Task: find the strain along a shortest lattice vector under uniaxial stress that gave MoSe2 (single layer) an electron affinity of 3.831 eV, to within 0.004 eV. The calculations were done with PBEsol in VASP. Only -0.5, 0, +0.5 and +1 % were open to calculation, so the answer had to be chosen from among these values.

A first run was made at 0 %. It gave 3.774 eV. Too low, but one run alone did not reveal which way to move. A run at +1 % followed and gave 3.832 eV.

This was within the tolerance of the target, and the search ended after two runs. Had we wanted exactly 3.831 eV, interpolation between the runs suggested a setting of about +0.983 %.